The task was to identify, among 10 films that contain arsenic, a crystal with a band gap of 0.25 eV ± 0.05 eV. I calculated candidates one by one using LDA in CP2K. Earlier calculations provide the mean nearest-neighbour distance for all candidates. I list them here.

| candidate | crystal structure | film | mean nearest-neighbour distance (Å) |
|---|---|---|---|
| Ni3Bi2As4(111) | – | 10 Å, Bi at the surface | 2.4780 |
| AlGa2As3(010) | Imm2 | 18.1 Å | 2.4235 |
| In2AsP(11-20) | P3m1 | 6.3 Å | 2.5364 |
| Ni3As4P2(111) | – | 10 Å, P at the surface | 2.4396 |
| Si15As2N18(0001) | – | 7 Å, As at the surface | 1.7842 |
| Al3AsP2(100) | Pmn2_1 | 5.9 Å | 2.3423 |
| MoSiAs(001) | – | 8 Å, As at the surface | 2.5888 |
| In5As3P2(001) | – | 14 Å, P at the surface | 2.6874 |
| CdGeAs2(110) | I-42d | 8.4 Å | 2.4379 |
| AlBBiAs(11-20) | R3m | 3.9 Å | 2.1590 |

I guide the choice by a trend seen in earlier results for films that contain arsenic: those with a larger mean nearest-neighbour distance mostly have a smaller band gap.

I began with Si15As2N18(0001), whose band gap I calculated as 1.13 eV. Since the value exceeds the target, I took AlBBiAs(11-20), whose mean nearest-neighbour distance is larger at 2.1590 Å. The result was 1.18 eV. Against the rule of thumb, AlBBiAs(11-20) moved away from the target. Since the mean nearest-neighbour distance does not decide everything, I carried on. To bring the value down, I picked MoSiAs(001), with a larger mean nearest-neighbour distance (2.5888 Å), and got 0.00 eV. Linear estimate: mean nearest-neighbour distance of about 2.4977 Å. Nearest remaining candidate: Ni3Bi2As4(111), 2.4780 Å. Result: 0.00 eV. The result is below the target. Next came Al3AsP2(100), with a smaller mean nearest-neighbour distance of 2.3423 Å, which gave 0.28 eV. With this result inside the tolerance, I have found the crystal, after five runs.